Screening crystals that contain antimony by longitudinal speed of sound

We look for a crystal among 15 crystals that contain antimony with a longitudinal speed of sound of 3.645 km/s, to within 0.090 km/s. Each candidate is calculated separately, using LDA in CP2K.

We start from the mean nearest-neighbour distance of the candidates, taken from earlier calculations and collected in the table below.

<table>
<tr><th>candidate</th><th>structure</th><th>mean nearest-neighbour distance (Å)</th></tr>
<tr><td>Al2InSb3</td><td>Imm2</td><td>2.661</td></tr>
<tr><td>In3SbAs2</td><td>I-4m2</td><td>2.660</td></tr>
<tr><td>InSb</td><td>wurtzite</td><td>2.796</td></tr>
<tr><td>AlIn3Sb3P</td><td>R3m</td><td>2.568</td></tr>
<tr><td>Al4Sb3As</td><td>P3m1</td><td>2.563</td></tr>
<tr><td>GaAlSb2</td><td>Pmn2_1</td><td>2.626</td></tr>
<tr><td>In2SbAs</td><td>P-4m2</td><td>2.682</td></tr>
<tr><td>AlGaIn2Sb4</td><td>Pmm2</td><td>2.682</td></tr>
<tr><td>AlGa2InSb4</td><td>Pm</td><td>2.645</td></tr>
<tr><td>Ga3SbP2</td><td>P3m1</td><td>2.380</td></tr>
<tr><td>Al3GaSb2As2</td><td>Pm</td><td>2.491</td></tr>
<tr><td>InSb</td><td>Cmcm</td><td>2.963</td></tr>
<tr><td>KHgSb</td><td>P6_3/mmc</td><td>3.061</td></tr>
<tr><td>AlGa4Sb5</td><td>Imm2</td><td>2.624</td></tr>
<tr><td>In4Sb3P</td><td>P-43m</td><td>2.663</td></tr>
</table>

Among crystals that contain antimony, a larger mean nearest-neighbour distance has mostly gone with a lower longitudinal speed of sound in earlier results, and the search uses this to choose the next candidate.

The first candidate is InSb (Cmcm), and its longitudinal speed of sound comes out as 2.712 km/s.

The target lies above this result, so the search continues with InSb (wurtzite), which has a smaller mean nearest-neighbour distance of 2.796 Å. It yields 3.599 km/s.

Its result is within the tolerance, so the search stops here with this crystal as the answer.